# Locating the biaxial strain in the (0001) plane at which CdPbSeS (R3m) attains a prescribed density

This section follows a search for the biaxial strain in the (0001) plane that gives CdPbSeS (R3m) a density of 7.499 g/cm³, within 0.010 g/cm³, the density being calculated with PBEsol in GPAW. The calculations, however, can be carried out only at the settings -0.8, 0, +0.8 and +1.6 %, and the answer must therefore be sought among these values.

We begin at +0.8 %, where the calculation gives 7.476 g/cm³.

It is known that stretching a crystal usually lowers its density. With the current value too low, this fixes the side on which the search must continue, and the run with 0 % returned 7.528 g/cm³. No available setting gives a result within the tolerance. The target 7.499 g/cm³ falls between the results for the neighbouring settings 0 % and +0.8 %, yet both remain too far from it. Of these, +0.8 % comes closest, at 7.476 g/cm³. Interpolating linearly between them, the target would be reached near +0.45 %.